Solving for pressure at a prescribed volume per atom of BP (zinc blende)

We seek the pressure that brings the volume per atom of BP (zinc blende) to 11.26 Å³, within 0.05 Å³, using PBEsol calculations in Quantum ESPRESSO 7.5. The admissible settings are 0, 5, 10 and 20 GPa, and no others.

Run 1 (0 GPa): 11.55 Å³. Result so far: too high. Known relation: pressure lowers the volume per atom. Next setting accordingly: 10 GPa. Value: 10.95 Å³. By a straight line through the last two points, the target lies at about 4.8 GPa. Next run at 5 GPa, the nearest possible setting, gives 11.23 Å³. That meets the target of 11.26 Å³ within the tolerance, so no further run is needed.